**In search of the right biaxial strain in the (001) plane: the volume per atom of CuSbS2 (Pnma)**

Calculations with MACE-MPA-0+D3(BJ), performed in MACE 0.3.16, are used to locate the biaxial strain in the (001) plane at which CuSbS2 (Pnma) has a volume per atom of 20.52 Å³, within 0.03 Å³. Within this study, a crystal can be computed at -0.8, 0, +0.8 and +1.6 % only.

A first calculation at 0 % yields 20.18 Å³. It is well established that stretching a crystal usually gives it more volume. As the current result was too low, the setting +1.6 % was the sensible next choice, and it returned 20.52 Å³. This meets the target within the tolerance, and two runs were needed in all.